Among 11 crystals of space group I4/mmm, we seek one with a lattice thermal conductivity at 300 K of 26.9 W/(m K) (within 1.0 W/(m K)). Candidates are calculated singly, with PBEsol in VASP 6.6.1, until one meets this.

The following table shows the Debye temperature of the candidates, as found in earlier calculations.

```json
[
  {"candidate": "Li6SeS2", "elastic Debye temperature (K)": 496.3},
  {"candidate": "Hf2N2O", "elastic Debye temperature (K)": 308.8},
  {"candidate": "Na6SeS2", "elastic Debye temperature (K)": 325.3},
  {"candidate": "Mg6ZnO7", "elastic Debye temperature (K)": 836.6},
  {"candidate": "Mg4ZnO5", "elastic Debye temperature (K)": 803.7},
  {"candidate": "Rb2HgO2", "elastic Debye temperature (K)": 172.2},
  {"candidate": "K2MgF4", "elastic Debye temperature (K)": 421.1},
  {"candidate": "Al2GaN3", "elastic Debye temperature (K)": 972.3},
  {"candidate": "Sr2ZnN2", "elastic Debye temperature (K)": 349.9},
  {"candidate": "K6SeS2", "elastic Debye temperature (K)": 221.5},
  {"candidate": "Zr2N2O", "elastic Debye temperature (K)": 388.6}
]
```

Since earlier results for crystals of space group I4/mmm show the lattice thermal conductivity at 300 K mostly to be higher when the Debye temperature is higher, the candidates are chosen with this in mind.

1. For the first candidate, Sr2ZnN2, the lattice thermal conductivity at 300 K comes out at 6.5 W/(m K).
2. The result is below the target. We therefore move to a higher Debye temperature and take Mg4ZnO5 (803.7 K), which gives 20.1 W/(m K).
3. Since the value falls short of the target, the next candidate should have a higher Debye temperature. This is Al2GaN3, at 972.3 K, which yields 27.3 W/(m K).

This is the crystal that was sought, so the search stops after three runs.